Among 10 crystals of space group Imm2, we look for one whose minimum optical phonon frequency is 293.25 cm⁻¹, allowing 5.00 cm⁻¹. Each candidate's minimum optical phonon frequency is calculated in turn using GFN1-xTB in tblite 0.8.0. We begin from the mean nearest-neighbour distances obtained in earlier calculations, shown for each candidate in the table that follows.

\begin{tabular}{lr}
\hline
candidate & mean nearest-neighbour distance (Å) \\
\hline
AlGa2P3 & 2.4055 \\
Ga3As2P & 2.4603 \\
In7P6N & 2.4899 \\
B5SbP4 & 1.9935 \\
B5SbAs2P2 & 2.0296 \\
Al3As2P & 2.3843 \\
SiC & 1.8165 \\
Si2Sn & 2.4469 \\
B3As2P & 2.0040 \\
In3As2P & 2.5964 \\
\hline
\end{tabular}

Since earlier results for crystals of space group Imm2 show that a larger mean nearest-neighbour distance mostly comes with a lower minimum optical phonon frequency, we choose the next candidate with this in mind.

For the first candidate, Al3As2P, the calculation gives 67.63 cm⁻¹.

The result is too low, so we pick SiC, which has a smaller mean nearest-neighbour distance of 1.8165 Å. Its calculation gives 294.14 cm⁻¹.

The search is thus finished after two runs, since this crystal is the one we set out to find.